At which thickness of a film with (11-20) faces does MgCdS2 (R-3m) have a mean nearest-neighbour distance of 2.4076 Å, within 0.0070 Å? To be answered by PET-MAD-S 1.6 calculations in UPET. Runs are available only at 3.8, 7.6, 11.4 and 15.2 Å.

Initial setting 15.2 Å, result 2.5579 Å. Result of the first run is above the target. That run already sat at the limit of the range, so the search can only move one way. 11.4 Å gives 2.5298 Å. Still short of the target. Further on at 7.6 Å gives 2.4808 Å. Continue further, to 3.8 Å: 2.4116 Å. That meets the tolerance. No further runs needed.

The runs so far are listed below in chronological order.

| thickness (Å) | mean nearest-neighbour distance (Å) |
|---|---|
| 15.2 | 2.5579 |
| 11.4 | 2.5298 |
| 7.6 | 2.4808 |
| 3.8 | 2.4116 |